At which biaxial strain in the (10-10) plane does the density of GaSb (wurtzite) reach 5.42 g/cm³, within 0.02 g/cm³? I answered this with PBEsol calculations in GPAW 26.7.0. Runs are possible at -2, -1, 0, +1 and +2 % and at no other settings.

At +1 % the result is 5.50 g/cm³.
The result so far is too high. Since stretching a crystal usually lowers its density, I moved to +2 %, which gives 5.42 g/cm³.
This lies within the tolerance, which ends the search after two runs.